Which of 9 crystals that contain titanium has a formation energy of -0.610 eV/atom, within 0.070 eV/atom? The formation energy is computed one candidate at a time with PBEsol in VASP.

Previous calculations provide the mean nearest-neighbour distance for each candidate, listed below.

| candidate | mean nearest-neighbour distance (Å) |
|---|---|
| TiTlNi (P-62m) | 2.644 |
| TiCo4Ir2W (Amm2) | 2.522 |
| TiV2RuO6 (R3) | 1.954 |
| Ti4In2CN (P-3m1) | 2.311 |
| Ti2Nb2VN5 (I4mm) | 2.088 |
| Ti3VS6 (R-3) | 2.386 |
| CaTi2PbO6 (P4/mmm) | 2.089 |
| La2TiAlSe6 (P4/mmm) | 2.635 |
| Ti4NbN5 (R-3m) | 2.110 |

For crystals that contain titanium, previous calculations show mean nearest-neighbour distance and formation energy mostly rising together: a larger mean nearest-neighbour distance, a higher formation energy. The choice follows from that.

First up: TiV2RuO6, giving -2.197 eV/atom. Fell short. Next, TiCo4Ir2W, whose mean nearest-neighbour distance is larger at 2.522 Å, gives -0.336 eV/atom. By a linear estimate the target needs a mean nearest-neighbour distance of about 2.438 Å. I ran Ti3VS6 (2.386 Å), the nearest remaining, and got -1.413 eV/atom. Short answer: no hit. If the results so far and the search rule hold, the wanted crystal should have its mean nearest-neighbour distance between 2.386 Å and 2.522 Å, and the untried candidates all lie outside that range. Closest result: TiCo4Ir2W with -0.336 eV/atom.